## Crystals of space group R3 that contain silicon screened for a target degree of spin polarisation near the Fermi level

A crystal with a degree of spin polarisation near the Fermi level of 39 % (tolerance 2 %) is sought among 8 crystals of space group R3 that contain silicon. Each candidate is calculated in turn, using PBEsol in VASP. Earlier calculations give the volume per atom of all candidates. They are collected in the following table.

\begin{tabular}{lr}
\hline
candidate & volume per atom (Å³) \\
\hline
Mn3FeSi4 & 11.04 \\
MnCo3Si3Pb & 12.55 \\
FeCo3Si4 & 10.62 \\
Cu2SiPbO6 & 10.32 \\
Fe4Si3Pb & 12.57 \\
ZnCuSi2O6 & 8.96 \\
Cu2SiSnO6 & 10.05 \\
Cu2SiGeO6 & 9.34 \\
\hline
\end{tabular}

The selection was guided by earlier results for crystals of space group R3 that contain silicon, according to which those with a larger volume per atom mostly have a lower degree of spin polarisation near the Fermi level. Starting with FeCo3Si4, a degree of spin polarisation near the Fermi level of 44 % is obtained. To bring the value down, Mn3FeSi4 is calculated (volume per atom 11.04 Å³, larger): 40 %. With this result the search ends, since this crystal is the one being looked for.